The question addressed here is what biaxial strain in the (010) plane gives LuScTa2Se8 (Cm) a band gap of 0.846 eV, allowing a deviation of 0.020 eV. It is answered by calculations with PBE in GPAW 26.7.0. The setting may take the values -3, -1.5, 0, +1.5 and +3 % and no others.

A first calculation at 0 % gives a value of 0.669 eV. Being below the target, the first value does not by itself indicate how to proceed, so +1.5 % is tried next and gives 0.785 eV.

Since the last change was in the correct direction but insufficient, +3 % is tried next and yields 0.841 eV. This result is close enough to the target, within the stated tolerance, and the search ends at this point.